## Selecting from crystals of four elements a crystal of given volume per atom

We seek, among 9 crystals of four elements, a crystal with a volume per atom of 13.362 Å³ to within 0.500 Å³. Each candidate is calculated in turn with PBEsol, using VASP 6.6.1. Each candidate's mean atomic mass is known beforehand, as the following table shows.

```
candidate    structure  mean atomic mass (u)
ScCo3Rh3P4          Pm                 59.49
TaNb2MoC2         P3m1                 81.12
Na3CaYS4         P-43m                 36.24
Hg4Te2SeS       P4/mmm                146.07
La2ScAlO6       P2_1/c                 44.58
Ge2Sn3PbC2         R3m                 91.58
Ti3Nb3Al2C4       P3m1                 43.69
YSc3Al2N6         Pmm2                 30.15
Al3In2B3N8          Pm                 28.44
```

Earlier results for crystals of four elements show that those with a higher mean atomic mass mostly have a larger volume per atom as well, and this guides the choice among the candidates. For the first candidate, La2ScAlO6, the volume per atom is found to be 11.945 Å³. Since the result falls short of the target, we turn to a higher mean atomic mass and take ScCo3Rh3P4, with 59.49 u, which gives 12.414 Å³. On a linear estimate from the last two results, the target corresponds to a mean atomic mass of roughly 89.63 u. The closest remaining candidate is Ge2Sn3PbC2, at 91.58 u, which yields 21.643 Å³. Being too high, this points towards a lower mean atomic mass. The candidate TaNb2MoC2, with a mean atomic mass of 81.12 u, gives 13.356 Å³. With this value inside the tolerance, the crystal in question has been found.